Aim: find the biaxial strain in the (11-20) plane at which Al4InCuS8 (R3m) has a volume per atom of 18.506 Å³, within 0.020 Å³, using SevenNet-0 in SevenNet. The only available settings are -1.5, -1, -0.5 and 0 %.

Starting at -1 % gives 18.604 Å³. Because stretching a crystal usually gives it more volume, a value that is too high points to -1.5 % as the next setting. It gives 18.494 Å³. This is within tolerance of the target, so the search ends.